Using PBEsol in Quantum ESPRESSO, we searched among 9 crystals of three elements for one whose maximum zone-centre phonon frequency without LO shift is 415.6 cm⁻¹, allowing a deviation of 20.0 cm⁻¹, and calculated the candidates one by one. Earlier calculations have already given the volume per atom for every candidate, and these values are collected in the following table.

```
candidate         structure  volume per atom (Å³)
Zn2HgS3               I-4m2                 21.08
Ca3SeS2               P-3m1                 23.27
HfSi2C3              Cmc2_1                 11.77
In3AsP2                Imm2                 26.25
NaLiS                P4/nmm                 17.25
CaSeO4                F-43m                 16.76
RbCaF3     cubic perovskite                 17.44
Hf2Si3C5               P3m1                 12.49
RbBiO3     cubic perovskite                 15.52
```

Earlier results for crystals of three elements show that those with a larger volume per atom mostly have a lower maximum zone-centre phonon frequency without LO shift, and this was used to guide the choice of candidates.

1. A first calculation, for Zn2HgS3, yielded a maximum zone-centre phonon frequency without LO shift of 311.0 cm⁻¹.
2. As that fell short of the target, NaLiS followed, a crystal with a smaller volume per atom (17.25 Å³), and it gave 444.8 cm⁻¹.
3. The last two results, joined by a straight line, suggest a volume per atom of about 18.09 Å³. The nearest remaining candidate is RbCaF3 (17.44 Å³), for which we found 402.1 cm⁻¹.

With this result the sought crystal had been found, and no further candidates were examined.